We want to find the biaxial strain in the (11-20) plane that brings the density of Zn5CdTe5Se (P3m1) to 5.60 g/cm³, with a tolerance of 0.01 g/cm³, using PET-OMAD-S calculations in UPET. In this exercise the calculations can be carried out only at the settings 0, +0.8, +1.6 and +2.4 %, so the answer must be chosen from among these values.

The first run, at +2.4 %, gives 5.54 g/cm³.

At this stage the value is too low. It is known that stretching a crystal usually lowers its density, and so the setting +1.6 % should bring the value closer to the target. The run gives 5.60 g/cm³.

This falls within the tolerance, and with it the search ends after two runs in all.